The search asks which of 13 crystals of four elements has a volume per atom of 21.2 Å³, within 0.7 Å³. The volume per atom is calculated with BEEF-vdW in VASP, one candidate at a time.

Each candidate's mean atomic mass was already known, and these values are collected below.

```
candidate           mean atomic mass (u)
Hg2GeSnP4 (I-4)                     89.6
Sc2TaN3O (Immm)                     47.0
NbAlPb2O6 (Fm-3m)                   63.0
Al7CoNi4Pt2 (Pm)                    62.3
Y2TaN3O (Immm)                      59.5
TiWSi2Ge2 (F222)                    72.2
AlGaIn2Te4 (I-42m)                 104.6
AlGaIn2Se4 (I-42m)                  80.3
Cu2AuPd6Sn3 (Pmmm)                 109.9
TaMo2Te4Se2 (P3m1)                 115.7
AlGaIn2S4 (I-42m)                   56.8
Cu4GeSnTe6 (Cm)                    100.9
Cu2ZnSnS4 (I-42m)                   54.9
```

The choice of candidates followed a trend seen in earlier results for crystals of four elements, where a higher mean atomic mass mostly comes with a larger volume per atom. The search starts with AlGaIn2S4, whose volume per atom comes out at 24.6 Å³. To bring the value down, the search turns to Sc2TaN3O, which has a lower mean atomic mass of 47.0 u. Its result is 12.9 Å³. A straight line through the last two results puts the target at a mean atomic mass of about 54.0 u. Of the candidates left, Cu2ZnSnS4 comes closest, with 54.9 u, and gives 20.9 Å³. This crystal is the one that was looked for, and the search stopped here.